This record addresses the following question: which of 8 crystals that contain manganese has a transverse speed of sound of 2.2 km/s, within 0.1 km/s? The transverse speed of sound is calculated for one candidate at a time with PBEsol in VASP 6.6.1.

The table below lists, for each candidate, the mean nearest-neighbour distance obtained in earlier calculations.

| candidate | structure | mean nearest-neighbour distance (Å) |
|---|---|---|
| MnSn2 | P4/mmm | 2.76 |
| MnSe | rock salt | 2.62 |
| MnSi2 | P4/mmm | 2.33 |
| MnF2 | P4_2/mnm | 2.08 |
| RbMnH3 | cubic perovskite | 2.16 |
| MnS | rock salt | 2.48 |
| MnPdSb | half-Heusler | 2.65 |
| MnCoIrSi | F-43m | 2.51 |

The choice of candidate is guided by earlier results for crystals that contain manganese: where the mean nearest-neighbour distance is larger, the transverse speed of sound is mostly lower. The first candidate is MnPdSb, with a transverse speed of sound of 1.8 km/s. Too low, so the search moves to a smaller mean nearest-neighbour distance. MnCoIrSi, with 2.51 Å, gives 2.8 km/s. The straight line through the two most recent results reaches the target at a mean nearest-neighbour distance of about 2.59 Å. MnSe, whose mean nearest-neighbour distance of 2.62 Å is nearest, yields 2.5 km/s. The search ended without a match. Taken together, the results so far and the search rule place the wanted crystal at a mean nearest-neighbour distance between 2.62 Å and 2.65 Å, but none of the untried candidates falls in that range. The closest result was that of MnSe, at 2.5 km/s.